# Search among crystals that contain molybdenum for a wanted density of states near the Fermi level

This search went through 12 crystals that contain molybdenum to find one with a density of states near the Fermi level of 0.92 states/eV per atom, within 0.02 states/eV per atom, with the density of states near the Fermi level obtained for each candidate in turn from AM05 calculations in Quantum ESPRESSO 7.5. All structures used here had first been relaxed with PBEsol.

The known mean atomic mass of each candidate is given below.

```
candidate,structure,mean atomic mass (u)
Mo3Ge,Pm-3n,90.1
WMo3,R-3m,117.9
MoO2,P4_2/mnm,42.6
HfMoN2,P-6m2,75.6
TaMoCN,R3m,75.7
PtMo,P4/mmm,145.5
MoSi2,I4/mmm,50.7
CuMo,P4/nmm,79.7
HfMoSe5,I4mm,95.6
NbMo3,R-3m,95.2
WMoN2,P-3m1,77.0
TiMoN2,P-3m1,43.0
```

Earlier results for crystals that contain molybdenum showed that those with a higher mean atomic mass mostly had a higher density of states near the Fermi level, and this guided the choice of candidates.

The first candidate was CuMo, whose density of states near the Fermi level came out at 0.58 states/eV per atom.

The value fell short of the target, so the search turned to a crystal with a higher mean atomic mass, WMo3 at 117.9 u. The result was 0.57 states/eV per atom.

Against expectation from the rule of thumb, the value for WMo3 moved away from the target, so other factors besides mean atomic mass played a part. The search was continued. With the result too low, we chose PtMo, whose mean atomic mass of 145.5 u was higher. Its calculation gave 0.93 states/eV per atom.

This crystal met the requirement, and no further candidates were checked.